At which pressure does the lattice parameter a of ZrTiPb2O6 (P4/mmm) come to 4.0163 Å, within 0.0030 Å? This is determined here with PBEsol calculations carried out in VASP. Only the settings 0, 2.5, 5 and 7.5 GPa are available for the runs.

The search begins at 0 GPa, where the result is 4.0547 Å.

So far the value is too high. Since pressure usually shortens the lattice parameters, the next setting should lie on the side that corrects this, and 5 GPa was chosen. It gave 4.0182 Å. The value now agrees with the target of 4.0163 Å within the tolerance, and the search is complete after two runs.